Target density of Ti6GaBSb (P-6) via control of pressure

Target: density of Ti6GaBSb (P-6) equal to 6.053 g/cm³, tolerance 0.030 g/cm³. Variable: pressure. Method: SevenNet-0. Program: SevenNet. Runs are available only at the following settings: 0, 4, 8, 12 and 16 GPa.

Starting at 0 GPa, the result is 5.615 g/cm³. The current result is too low. It is known that pressure raises the density. Accordingly, 8 GPa is chosen next. Result: 5.923 g/cm³. A straight line through the two most recent results crosses the target at approximately 11.4 GPa. Calculated at 12 GPa: 6.067 g/cm³. This meets the target within the tolerance, which concludes the search.